## Screening crystals of space group R-3c for a wanted band gap

The aim is to find which of 11 crystals of space group R-3c has a band gap of 3.6 eV, within 0.2 eV. The band gap is calculated for one candidate at a time with G0W0@PBE in VASP. The crystal structures had been relaxed with PBEsol before these calculations. The following table gives the known mean atomic mass of each candidate.

| candidate | mean atomic mass (u) |
|---|---|
| GaF3 | 32 |
| InBO3 | 35 |
| AlF3 | 21 |
| TeO3 | 44 |
| InF3 | 43 |
| Al2O3 | 20 |
| LiAsO3 | 26 |
| GaBO3 | 26 |
| AlInO3 | 38 |
| AlBO3 | 17 |
| LaAlO3 | 43 |

For crystals of space group R-3c, earlier results show that a higher mean atomic mass mostly goes with a smaller band gap, and the choice of candidates followed this trend.

The first candidate is Al2O3, and its band gap comes out as 8.8 eV. The result is above the target, so we choose a crystal with a higher mean atomic mass, namely AlInO3 (38 u). It gives 3.7 eV. This crystal meets the target within the tolerance, which ended the search after two runs.